Dependence of the lattice parameter a of Pb2SO5 (C2/m) on share of Pb replaced by Ba

The target is a lattice parameter a of 14.28 Å ± 0.03 Å for Pb2SO5 (C2/m). The share of Pb replaced by Ba is varied, and each setting is evaluated with PBE in VASP 6.6.1. Of all conceivable settings, runs are possible only at 0, 50, 75 and 100 %.

At 75 %, the first calculation yielded 14.39 Å. As the result lies above the target and the trend is not yet known, a second point was calculated at 0 %, with the result 13.97 Å. Joining the last two results by a straight line puts the target at roughly 55 %. At 50 %, the nearest available setting, the result was 14.29 Å. The required value of 14.28 Å is reproduced within the tolerance. No further settings were tried.